# A target elastic constant C11 among crystals of space group P-6m2

Using MACE and MACE-MPA-0, the elastic constant C11 of 9 crystals of space group P-6m2 is calculated one candidate at a time until a value of 237.65 GPa within 10.00 GPa is found. For each candidate, the mean nearest-neighbour distance has been obtained in earlier calculations. The values are as follows.

| candidate | mean nearest-neighbour distance (Å) |
|---|---|
| RbPb2AsBr2 | 3.24 |
| Ga2CuSiN4 | 1.89 |
| MnBC | 1.87 |
| Y4P2Se3 | 2.83 |
| HfNbNi6 | 2.53 |
| Na3BrCl2 | 2.91 |
| TbCdAs | 2.85 |
| Zn3Pt | 2.68 |
| CsCa4AsO3 | 2.42 |

A trend is known from earlier results for crystals of space group P-6m2: a larger mean nearest-neighbour distance mostly goes with a lower elastic constant C11. It is applied here to guide the choice. The first candidate is HfNbNi6, with a calculated elastic constant C11 of 337.35 GPa. With the result too high, Y4P2Se3 is calculated next, as its mean nearest-neighbour distance of 2.83 Å is larger. The value obtained is 85.01 GPa. The last two results, joined by a straight line, point to a mean nearest-neighbour distance of about 2.65 Å. The candidate Zn3Pt, with 2.68 Å, lies closest and gives 129.06 GPa. For the target of 237.65 GPa, the mean nearest-neighbour distance of the wanted crystal is placed between 2.53 Å and 2.68 Å by the results so far and the search rule. No remaining candidate was found in this range. Of the three runs made, the closest result was given by HfNbNi6, at 337.35 GPa.